The biaxial strain in the (0001) plane needed for a chosen strain normal to the plane in BaSr2Ti3O9 (P-3m1)

For BaSr2Ti3O9 (P-3m1), which biaxial strain in the (0001) plane brings the strain normal to the plane to −0.526 %, within 0.100 %? We calculate it with PBE, using VASP. The settings we can actually compute are -2, -1, +1 and +2 %, and no others.

We start at +2 % and get −1.089 %. So far the result is too low. The physics helps here: a crystal that is stretched in a plane usually gets thinner across it. Following that, we run −1 % and obtain 0.592 %. From the last two runs, a straight line gives about +1.0 %. Closest available is +1 %, which gives −0.560 %. This is close enough to −0.526 %, within the tolerance. The search ends after three runs.